# Determination of the biaxial strain in the (100) plane at which Li2TiO3 (C2/c) reaches a specified volume per atom

The question addressed here is what biaxial strain in the (100) plane gives Li2TiO3 (C2/c) a volume per atom of 9.085 Å³, within 0.020 Å³. It is answered by a sequence of PBE calculations in VASP 6.6.1. Calculations are available only at the following settings: -1, 0, +1 and +2 %.

The initial setting is 0 %, and the corresponding result is 9.033 Å³. So far the result is too low. It is known that stretching a crystal usually gives it more volume. The search therefore moves to +2 %, which yields 9.271 Å³.

The target thus lies between the results at 0 % and +2 %, so the next run is made at +1 %, between the two. It gives 9.150 Å³. Although the target of 9.085 Å³ lies between the results for 0 % and +1 %, two adjacent settings, neither result is within the tolerance, and no further setting remains. Of the two, 0 % is closer, with 9.033 Å³. A linear estimate places the target at about +0.4 %.